The aim is to find a crystal among 10 films that contain titanium whose electron affinity is 2.89 eV, accurate to 0.10 eV. Candidates are run one at a time with LDA+U in SIESTA 5.4.2. Before these calculations, all structures had been relaxed using PBEsol.

Earlier calculations give the following band gaps for the candidates.

```
candidate       crystal structure    film  band gap (eV)
MgTi2O5(001)                 Cmcm  15.0 Å          2.587
TiSiO4(010)                  Cmmm   9.5 Å          0.863
TiGeO4(100)                Pmn2_1   4.4 Å          1.342
MgTiO3(11-20)                 R-3   5.1 Å          3.451
ZrTiO4(100)                  Pmma   7.8 Å          2.795
Ti2O3(100)                   Pnma   3.9 Å          0.482
Sr2ZrTiO6(100)               I4/m   8.4 Å          3.258
HfTiO4(001)                  P2_1  15.2 Å          2.914
TiO2(110)                I4_1/amd   4.0 Å          2.275
Sr2HfTiO6(100)               I4/m  11.2 Å          3.271
```

Earlier results for films that contain titanium show that those with a larger band gap mostly have a smaller electron affinity, which guides the choice.

Starting with MgTi2O5(001), the result is 3.62 eV.

The result is too high. Choosing a larger band gap, we take Sr2ZrTiO6(100), whose band gap is 3.258 eV, and get 2.84 eV.

The result meets the target of 2.89 eV, so this is the crystal we wanted.